### Biaxial strain in the (0001) plane as a means of fixing the volume per atom of W2TeSe3 (P3m1)

Target: a volume per atom of 22.613 Å³ ± 0.030 Å³ for W2TeSe3 (P3m1). Parameter varied: biaxial strain in the (0001) plane. Method: optB88-vdW, CP2K. The available settings are limited to -0.5, 0, +0.5 and +1 %, and each run uses one of these.

Run 1, at 0 %, gives 22.803 Å³. At this stage the result is too high, and stretching a crystal usually gives it more volume. Setting -0.5 % is therefore run next. It gives 22.627 Å³. The result agrees with the target of 22.613 Å³ to within the tolerance, so the search is complete after two runs.